We're looking among 12 crystals of space group P3m1 for one with a minimum direct gap of 1.03 eV, to within 0.10 eV. We work through them one by one, using PBE0 in VASP 6.6.1. All structures had already been relaxed with PBE before these calculations.

Here's the mean atomic mass of each candidate, which we already know:

```
candidate     mean atomic mass (u)
Si5PbC6                         35
B2PN                            17
Ga2AsP                          61
ZnSnO2                          54
ScInO3                          42
GaInN2                          53
Al2SbAs                         63
MgHg3Te2S2                     118
BaCd2SeC                        91
Al4In2Sb4AsP                    78
HfSiC2                          58
ZrHfTiO6                        46
```

Looking at earlier results for crystals of space group P3m1, we see that a higher mean atomic mass usually comes with a smaller minimum direct gap. That tells us where to look.

1. We begin with ZrHfTiO6 and get a minimum direct gap of 4.20 eV.
2. Since the result is above the target, we pick MgHg3Te2S2 with its higher mean atomic mass of 118 u. That gives 0.66 eV.
3. Since the result is below the target, we pick BaCd2SeC with its lower mean atomic mass of 91 u. That gives 1.23 eV.

If you put the results so far next to the rule that guided the search, the window for mean atomic mass is 91 u to 118 u. That's where the crystal we're after should be. The trouble is that none of the remaining candidates lands there. Our nearest result is for BaCd2SeC: 1.23 eV.